A target effective electron mass among crystals that contain tantalum

The target is an effective electron mass of 2.69 mₑ, within 0.04 mₑ. The candidates are 14 crystals that contain tantalum. Each is calculated in turn with revTPSS in VASP.

Earlier calculations give the minimum direct gap of each candidate. The table lists these values.

<table>
<tr><th>candidate</th><th>structure</th><th>minimum direct gap (eV)</th></tr>
<tr><td>Rb2TaNbO6</td><td>Fm-3m</td><td>1.750</td></tr>
<tr><td>Li2TaNbO6</td><td>R-3</td><td>2.841</td></tr>
<tr><td>Ca2Ta2O7</td><td>Fd-3m</td><td>2.355</td></tr>
<tr><td>TaCu3S4</td><td>P-43m</td><td>2.377</td></tr>
<tr><td>Na3TaS4</td><td>I-43m</td><td>2.291</td></tr>
<tr><td>LiTaO3</td><td>R-3</td><td>4.526</td></tr>
<tr><td>Li2TaSbO6</td><td>R-3</td><td>3.532</td></tr>
<tr><td>TaAgO3</td><td>R-3c</td><td>1.897</td></tr>
<tr><td>Li2TaVO6</td><td>R-3</td><td>1.560</td></tr>
<tr><td>Na2TaNbO6</td><td>Fm-3m</td><td>1.972</td></tr>
<tr><td>Ba2Ta2O7</td><td>Fd-3m</td><td>1.210</td></tr>
<tr><td>TaTl3Se4</td><td>I-43m</td><td>2.215</td></tr>
<tr><td>Cs2TaNbO6</td><td>Fm-3m</td><td>1.609</td></tr>
<tr><td>Li2TaAsO6</td><td>R-3</td><td>3.329</td></tr>
</table>

Earlier results for crystals that contain tantalum show a pattern. Those with a larger minimum direct gap mostly have a larger effective electron mass. This guides the choice.

Na3TaS4 is calculated first. Its effective electron mass is 1.24 mₑ.

The value falls short of the target. We pick a larger minimum direct gap. LiTaO3 has 4.526 eV and yields 2.72 mₑ.

That is the crystal we wanted. The search took two runs.